I had 10 crystals that contain arsenic and wanted one with a density of 4.70 g/cm³, give or take 0.10 g/cm³. Using PET-OMat-S in UPET, I calculated the density for one candidate after another. The mean atomic mass is already known for all candidates, as listed here:

| candidate | structure | mean atomic mass (u) |
|---|---|---|
| NaZnAs | P4/nmm | 54.43 |
| Ga3In3As5N | Pm | 78.52 |
| MnAs | Pnma | 64.93 |
| AlGa4As5 | Cm | 68.05 |
| Al2In3AsP2N2 | Pm | 56.33 |
| Al6AsP2N3 | P31m | 28.40 |
| LiAgSnAs2 | P-4m2 | 76.67 |
| InTlAsI | Fmmm | 130.26 |
| SrAuAs | P6_3/mmc | 119.84 |
| AlIn7As8 | P-42m | 89.38 |

Earlier results for crystals that contain arsenic show that those with a higher mean atomic mass mostly have a higher density, and I used this to guide my choice.

I started with AlIn7As8, which gives 5.15 g/cm³. The result is above the target, so I picked Ga3In3As5N, whose mean atomic mass is lower at 78.52 u. It gives 5.42 g/cm³. Against the rule of thumb, the result for Ga3In3As5N drifted away from the target. The mean atomic mass alone does not decide, and I went on. Since the value is too high, I chose MnAs, with a mean atomic mass of 64.93 u, which is lower. The result is 7.62 g/cm³. The result for MnAs moved away from the target, against the rule of thumb, so the mean atomic mass is not all that counts. I carried on with the search. Since the value is too high, I chose NaZnAs, with a mean atomic mass of 54.43 u, which is lower. The result is 4.31 g/cm³. The linear estimate from the last two results is a mean atomic mass of about 55.67 u. Al2In3AsP2N2, with 56.33 u, is nearest among those left and gives 4.67 g/cm³. This is the crystal I was looking for, and the search ends after five runs.